### Selection of a crystal with a target shear modulus from crystals of space group C2/m that contain copper

The aim is to identify which of 13 crystals of space group C2/m that contain copper has a shear modulus of 55.45 GPa within 2.00 GPa. Candidates are calculated one after another with PET-OMat-S in UPET.

Earlier calculations provide the volume per atom for each candidate. These values are collected below.

| candidate | volume per atom (Å³) |
|---|---|
| Co2Cu4Ag | 12.5 |
| Ba3Cu2As4 | 28.0 |
| TaCu | 15.4 |
| CoCuAu2 | 15.0 |
| NiCu3Ag2 | 13.6 |
| ScIn2Cu3O6 | 13.9 |
| Co2Cu | 11.2 |
| Cu3Au4PdSn4 | 18.9 |
| Cu5Au2 | 13.7 |
| NiCu7 | 11.6 |
| V2Cu2O7 | 15.0 |
| Ni2Cu3 | 11.3 |
| CoCu3 | 11.6 |

Among crystals of space group C2/m that contain copper, earlier results show that the shear modulus is mostly lower where the volume per atom is larger. The candidates are chosen with this in mind.

1. The calculation of Co2Cu is carried out first and gives 75.83 GPa.
2. This result is above the target, so a crystal with a larger volume per atom is taken next: TaCu, whose volume per atom is 15.4 Å³. It gives 49.14 GPa.
3. A linear estimate from the last two results places the target near a volume per atom of 14.4 Å³. The closest remaining candidate is ScIn2Cu3O6, at 13.9 Å³, which yields 44.50 GPa.
4. Contrary to expectation, ScIn2Cu3O6 gives a value further from the target. This indicates that the volume per atom is not all that counts, and further candidates are considered. A smaller volume per atom is sought in the next candidate because the last result lies below the target. This leads to Ni2Cu3, with 11.3 Å³, which gives 68.50 GPa.
5. Drawing a straight line through the last two points, the target should sit near a volume per atom of 12.7 Å³. Co2Cu4Ag is nearest among those left, with 12.5 Å³, and comes out at 48.96 GPa.
6. The last result falls short of the target. A candidate with a smaller volume per atom is therefore calculated: NiCu7 (11.6 Å³), which yields 55.42 GPa.

Since 55.42 GPa, obtained for NiCu7, is within the accepted tolerance, NiCu7 is taken as the result of the search.